Which of 11 crystals of space group P-1 has a minimum direct gap of 0.519 eV, within 0.100 eV? Candidates are calculated one at a time, using r2SCAN in VASP. The volume per atom of every candidate is known from earlier calculations. It is listed below.

```
candidate       volume per atom (Å³)
AlAuPt2F12                      13.1
Li3AlMo2As2O14                  11.1
AlAgPt2F12                      13.1
Li2W2O7                         12.4
La3SiI5                         42.6
ScTaO4                          11.0
Zr7As4O8                        16.8
SiGe2SnO8                        9.6
NaP3H2O9                        10.1
Rb4SiO4                         20.1
ZrHfSiGeO8                      10.6
```

For crystals of space group P-1, volume per atom and minimum direct gap tend to move in opposite directions. Earlier results show a larger volume per atom mostly paired with a smaller minimum direct gap. This steers the choice.

The first candidate is Li3AlMo2As2O14. Its minimum direct gap comes out at 3.309 eV.

Too high. Rb4SiO4, with a larger volume per atom of 20.1 Å³, comes next. It yields 3.296 eV.

The result exceeds the target. So the search moves to a larger volume per atom, picking La3SiI5 (42.6 Å³). The result is 0.535 eV.

This crystal fits the requirement. No further candidates are needed.